**Finding the biaxial strain in the (001) plane that gives Si3GeO8 (Cmmm) its wanted density**

The task: find the biaxial strain in the (001) plane that gives Si3GeO8 (Cmmm) a density of 4.620 g/cm³, within 0.008 g/cm³. We use SevenNet-0 in SevenNet. The available runs use 0, +0.8, +1.6 and +2.4 %, and nothing lies in between.

Starting at 0 %, we find 4.677 g/cm³.

So far the value is too high. We know that stretching a crystal usually lowers its density. This points to +0.8 % as the next setting, and it yields 4.625 g/cm³. This lies within the tolerance, so the search stops after two runs.